Calculations with r2SCAN in the unnamed plane-wave code were made, one candidate at a time, to find which of 14 crystals that contain caesium reached a minimum direct gap of 2.521 eV, within 0.070 eV.

Before the search, the mean nearest-neighbour distance of every candidate was available from earlier work, and these values were tabulated as follows.

| candidate | structure | mean nearest-neighbour distance (Å) |
|---|---|---|
| Cs6Cl4O | R-3c | 3.097 |
| CsKNb2O6 | P4/mmm | 2.194 |
| Cs2ScInBr6 | Fm-3m | 2.986 |
| CsPbI3 | cubic perovskite | 3.429 |
| CsCa2Nb3O10 | P4/mmm | 2.066 |
| Cs2PtI6 | Fm-3m | 3.011 |
| Cs2Pb2Br3Cl3 | P-4m2 | 3.120 |
| Cs2SnF6 | Fm-3m | 2.259 |
| CsBa2AsBr2 | P-6m2 | 3.421 |
| Cs2O | Pnnm | 2.825 |
| Cs2InSbBr6 | Fm-3m | 3.097 |
| CsKTl2O2 | P-1 | 2.493 |
| Cs2BiSbTe4 | C2/m | 3.303 |
| Cs2Pb2I3Br3 | Pmmm | 3.282 |

Among crystals that contain caesium, earlier results had shown that a larger mean nearest-neighbour distance was mostly accompanied by a smaller minimum direct gap. I used this to choose the next candidate. The calculation for Cs2PtI6, the first candidate, gave 0.778 eV. To bring the value up, the search moved to a smaller mean nearest-neighbour distance: CsKTl2O2, with 2.493 Å, gave 1.805 eV. Based on a linear estimate from the last two results, the target corresponded to a mean nearest-neighbour distance of about 2.132 Å. Next came CsKNb2O6, the nearest remaining candidate (2.194 Å), which gave 1.856 eV. This was too low, so a crystal with a smaller mean nearest-neighbour distance was tried next: CsCa2Nb3O10, with a mean nearest-neighbour distance of 2.066 Å. It gave 2.539 eV. This crystal therefore matched the target of 2.521 eV, and the search was complete after four runs.